Tuning of the maximum zone-centre phonon frequency without LO shift of B2PN (P3m1) by biaxial strain in the (11-20) plane

For B2PN (P3m1), the biaxial strain in the (11-20) plane giving a maximum zone-centre phonon frequency without LO shift of 966.18 cm⁻¹ within 3.00 cm⁻¹ is located with GFN1-xTB calculations in tblite. Calculations can be carried out only at -1, 0, +1 and +2 %.

A first run is made at 0 %, giving 937.84 cm⁻¹. The value is too low. To find which way to go, a run at −1 % is made, giving 965.43 cm⁻¹. With this, 966.18 cm⁻¹ is matched within the tolerance after two runs, and the search is closed.